### A crystal with the wanted mean nearest-neighbour distance among crystals that contain zinc

Which of these 11 crystals that contain zinc has a mean nearest-neighbour distance of 2.7926 Å, within 0.0300 Å? The mean nearest-neighbour distance is calculated with PBE in GPAW 26.7.0, one candidate at a time.

The candidates and their known values of mean atomic mass are listed below.

| candidate | mean atomic mass (u) |
|---|---|
| MgZn (CsCl type) | 44.84 |
| ZnBi (Pbca) | 137.18 |
| ZnHg2Se3 (I-4m2) | 117.25 |
| ZnCd3Se4 (P-43m) | 89.81 |
| MgZn5TeS5 (P3m1) | 53.26 |
| Zn5CdO6 (Cm) | 44.61 |
| LiZn3B (P6/mmm) | 42.78 |
| Li2ZnAl (Heusler) | 26.56 |
| ZnCdSb4 (F222) | 110.81 |
| HgZnTe2 (P3m1) | 130.29 |
| MgZn2CuO4 (P-42m) | 35.33 |

Among crystals that contain zinc, a higher mean atomic mass has mostly gone with a larger mean nearest-neighbour distance in earlier results, and the search uses that as a guide.

1. Starting with LiZn3B, we get 2.3318 Å.
2. The result is below the target, so the next candidate should have a higher mean atomic mass. ZnCdSb4, with 110.81 u, comes out at 2.7936 Å.

This is the crystal the search was after, found after two runs.